**How the biaxial strain in the (110) plane must be set to reach the wanted volume per atom in GaAlAs2 (P-4m2)**

Task: determine the biaxial strain in the (110) plane for which the volume per atom of GaAlAs2 (P-4m2) equals 22.4 Å³ to within 0.1 Å³, using r2SCAN calculations in the unnamed code. Only -3, -1.5, 0, +1.5 and +3 % may be used as settings for the runs.

We start at +1.5 % and obtain 23.2 Å³. The value so far is too high. Since stretching a crystal usually gives it more volume, the next setting to try is 0 %, which gives 22.8 Å³. A linear estimate from the last two runs puts the target near -1.5 %. We take the closest setting, -1.5 %, and obtain 22.4 Å³. The result agrees with the target of 22.4 Å³ within the tolerance, so no further runs are needed.

The table below lists every run described above, in the order in which it was carried out.

| strain (%) | volume per atom (Å³) |
|---|---|
| 1.5 | 23.2 |
| 0 | 22.8 |
| -1.5 | 22.4 |